### Selection by mean nearest-neighbour distance within a set of crystals that contain gallium

Among 10 crystals that contain gallium, which one has a mean nearest-neighbour distance of 2.6691 Å? The tolerance is 0.0200 Å. Candidates are calculated one after another with PET-OMAD-S in UPET.

The following table gives the mean atomic mass of all candidates. These values were available before the search.

```
candidate    structure  mean atomic mass (u)
GaSb          P4_2/mnm                 95.74
GaIn2Bi2P        I-4m2                124.72
Hf2AlGa           Cmmm                113.42
Li2GaInTe4         I-4                 88.60
AlGa3Sb2P2        Pmm2                 67.70
Al4GaP5            R3m                 33.25
Ga2Tl2Te3Se       Pma2                126.25
Ga2SbN           P-4m2                 68.80
GaBiO3             R3c                 65.34
Al7GaAs8          C2/m                 53.62
```

Earlier results for crystals that contain gallium show that those with a higher mean atomic mass mostly have a larger mean nearest-neighbour distance. This trend guides the choice of candidates.

1. First, GaBiO3 is calculated. The result is 2.0136 Å.
2. The target is higher than this result. A candidate with a higher mean atomic mass is therefore chosen. Ga2Tl2Te3Se, at 126.25 u, gives 2.7706 Å.
3. A straight line through the last two results puts the target at a mean atomic mass of about 118.08 u. Of the crystals left, Hf2AlGa comes nearest with 113.42 u, and it gives 2.9218 Å.
4. The result for Hf2AlGa moved away from the target, against the rule of thumb. So mean atomic mass is not all that counts. To bring the value down, I go to a crystal with a lower mean atomic mass: Li2GaInTe4 (88.60 u). It gives 2.6730 Å.

This is the crystal that was looked for. No further candidates need to be checked.